Which of these 16 crystals that contain tantalum has a mean nearest-neighbour distance of 1.9806 Å, within 0.0300 Å? We find out by calculating one candidate after another with PET-OMat-S in UPET 0.3.1. Known beforehand, the mean atomic mass of the candidates:

| candidate | structure | mean atomic mass (u) |
|---|---|---|
| Zr2TaSiC2 | P3m1 | 69.3 |
| HfTaNb2N4 | P-6m2 | 75.2 |
| TaCr5N6 | P-6m2 | 43.7 |
| ScTaH2 | Pmmm | 57.0 |
| KBaTa2O6 | Fm-3m | 63.4 |
| NaLiTaNbO6 | R3 | 40.0 |
| Hf2TaC3 | P-3m1 | 95.7 |
| TaW3C2 | P6_3/mmc | 126.1 |
| TaWSi2Ge2 | C2 | 94.4 |
| Ta3VCr2C6 | P3 | 64.2 |
| TaNbP2 | P4/mmm | 84.0 |
| Ta2Ni3Ru3 | Pmmm | 105.1 |
| ScTa2AlO8 | P2 | 46.8 |
| TiTaMoP3 | P3m1 | 69.6 |
| TiTa2VO8 | Imm2 | 49.1 |
| Sc3Ta3Cd2 | P-4m2 | 112.8 |

For crystals that contain tantalum, earlier results point one way: a higher mean atomic mass mostly comes with a larger mean nearest-neighbour distance. The choice of candidate follows this.

We start with ScTa2AlO8, which gives 1.9427 Å. Too low. So next a crystal with a higher mean atomic mass: TiTa2VO8, whose mean atomic mass is 49.1 u. It gives 1.9831 Å. That fits, so the search stops with this crystal after two runs.